Target: an effective electron mass of 0.590 mₑ for Cs2SnICl5 (I4mm), with a tolerance of 0.004 mₑ. We vary the biaxial strain in the (100) plane and calculate each case with PBE in CP2K 2026.2. The available runs are at -1.5, 0, +1.5 and +3 % only.

We start at +3 % and get 0.623 mₑ. The first run used an end of the available range and gave a value above the target. Only settings on one side remain, so +1.5 % is run next. It gives 0.590 mₑ. That is inside the tolerance. No further runs are needed.